# The effective electron mass as a selection criterion for crystals of three elements

Out of 15 crystals of three elements we seek one whose effective electron mass is 0.39 mₑ to within 0.03 mₑ, computing the effective electron mass for one candidate at a time with PBEsol+D3 in SIESTA.

The following values of band gap come from earlier calculations on the candidates.

```
candidate              band gap (eV)
NaClO3 (P2_1/m)                 4.68
K3ZnH5 (I4/mcm)                 3.52
ZnPbI4 (P3m1)                   1.37
AlIn2N3 (P3m1)                  0.39
SiSnC2 (R3m)                    0.82
K2HF (P4/mmm)                   3.92
KBiO3 (R-3)                     1.15
BaIF (P4/nmm)                   4.01
In3Se2S (Cm)                    0.37
Si2SnN4 (P2_1/m)                2.20
K3AuO (Pm-3m)                   0.37
LiMgAs (half-Heusler)           1.45
Cd3Te2S (I-4m2)                 0.73
Al4AsP3 (P-43m)                 1.11
BaSrO4 (Cmmm)                   2.43
```

Among crystals of three elements, a larger band gap has mostly gone together with a larger effective electron mass in earlier results. The search uses this as a guide.

The first candidate is Cd3Te2S, with an effective electron mass of 0.07 mₑ.

The value is too low. We move to a larger band gap and take LiMgAs (1.45 eV), which gives 0.28 mₑ.

From the last two points, a straight line suggests a band gap of about 1.83 eV. Among those left, Si2SnN4 is closest at 2.20 eV. Its result is 0.41 mₑ.

That is within the tolerance, so this is the crystal the search was meant to find.